The question was which of 13 crystals that contain tungsten reaches a density of states near the Fermi level of 0.732 states/eV per atom within 0.040 states/eV per atom, and we answered it by calculating one candidate at a time with PBE in CP2K. All structures were relaxed with PBEsol before these calculations.

The mean atomic mass, already known for every candidate, is listed below.

| candidate | structure | mean atomic mass (u) |
|---|---|---|
| TiWPC | R3m | 68.67 |
| TiW2 | CdI2 type | 138.52 |
| NbW2Si6 | C222 | 69.90 |
| Ru6WMo | P-6m2 | 110.78 |
| WSbAs3 | R-3c | 106.07 |
| HfTiW2Si4 | Pm | 88.30 |
| WSi2 | I4/mmm | 80.00 |
| ZrHf2WN4 | Cmmm | 86.01 |
| TaWSi4 | C2/m | 79.52 |
| VW2Si6 | Immm | 65.24 |
| TiCuW2 | R3m | 119.77 |
| K2ZrWO6 | P4/mmm | 44.93 |
| WSiGe | P4/mmm | 94.85 |

The choice is guided by earlier results for crystals that contain tungsten, in which a higher mean atomic mass mostly came with a higher density of states near the Fermi level.

The search began with WSi2, with a result of 0.088 states/eV per atom. The value is below the target, and the next candidate therefore has a higher mean atomic mass. For TiCuW2, with 119.77 u, the result is 1.058 states/eV per atom. A linear estimate from the last two results points to a mean atomic mass of about 106.40 u. Among those left, WSbAs3 (106.07 u) is closest, with a result of 0.485 states/eV per atom. A straight line through the last two results puts the target at a mean atomic mass of about 111.98 u. Of the remaining candidates, Ru6WMo (110.78 u) comes nearest, and it gives 0.992 states/eV per atom. Taken together, the results so far and the rule guiding the search place the wanted crystal at a mean atomic mass between 106.07 u and 110.78 u, but none of the remaining untried candidates falls in that range. The closest result was that of WSbAs3, at 0.485 states/eV per atom, so the search ends here after four runs without a match.